Goal: find, among 9 films with (110) faces, a crystal whose ionisation energy is 8.4 eV within 0.1 eV. Calculations use TPSS in VASP, one candidate at a time. No relaxation was part of these runs. The structures had already been relaxed with r2SCAN.

Band gaps for each candidate, from earlier calculations:

```
candidate     crystal structure    film  band gap (eV)
InSb(110)           zinc blende  11.7 Å            0.7
NaI(110)              rock salt  11.3 Å            3.5
Cd2TeSe(110)             Pmn2_1   8.0 Å            1.2
AlP(110)            zinc blende  17.4 Å            1.3
InN(110)            zinc blende   8.9 Å            0.5
ZnO(110)            zinc blende   8.0 Å            1.3
GaAgSe2(110)              I-42d   8.4 Å            1.6
ZnF2(110)                rutile   6.8 Å            3.7
SnO2(110)                rutile  13.5 Å            1.1
```

For films with (110) faces, past results show a larger band gap usually together with a higher ionisation energy. Candidates are picked accordingly.

1. SnO2(110) is calculated first and gives 7.5 eV.
2. With the value too low, GaAgSe2(110) comes next for its larger band gap of 1.6 eV, and it gives 5.7 eV.
3. So the rule of thumb fails for GaAgSe2(110), whose result moved away from the target. Other factors besides band gap are at work, and the search continues. With the value too low, ZnF2(110) comes next for its larger band gap of 3.7 eV, and it gives 8.4 eV.

That matches the target within tolerance, and the search ends with this crystal.